## Finding the share of La replaced by Sc that gives LaLuS3 (Pnma) the volume per atom we want

We run UPET 0.3.1 with PET-OMAD-S on LaLuS3 (Pnma) and change the share of La replaced by Sc until the volume per atom lands on 22.3 Å³, within 0.2 Å³. The settings we can actually compute are 0, 25, 50, 75 and 100 %, and that is the full list.

The first run, at 0 %, gives 23.7 Å³. Starting at an end of the range, we get a value that is too high. That leaves one direction to search in. 50 % comes next and gives 22.2 Å³. That is within the tolerance, so we stop here after two runs. We can interpolate between the runs to find where exactly 22.3 Å³ falls: at about 46.7 %.